For RbPbCl3 (cubic perovskite), we searched for the pressure yielding a volume per atom of 35.66 Å³ within 0.10 Å³, with each run calculated at the PET-OMat-S level in UPET. Runs can be carried out only at 0, 0.5, 1 and 2 GPa, with no intermediate settings.

We began at 0 GPa, which yields 37.24 Å³.

It is known that pressure lowers the volume per atom. As the value reached so far is too high, the search moves to the side this points to, where 1 GPa gives 35.70 Å³.

The value is within the tolerance, which ends the search.